Here we search for the pressure that gives MgZn5S6 (Cm) a minimum direct gap of 2.431 eV, to within 0.020 eV. The calculations are done with PBE, using the unnamed plane-wave code. The settings available to us are limited to 0, 2, 4, 6 and 8 GPa, so the search has to stay within these values.

To start, we run the calculation at 0 GPa. It gives 2.203 eV. A value that is too low at an extreme setting narrows the search a good deal: only the settings on one side are left. Following this, we move on to 4 GPa. The calculation gives 2.431 eV. That result lies within the tolerance, and we can stop here. The search took two runs.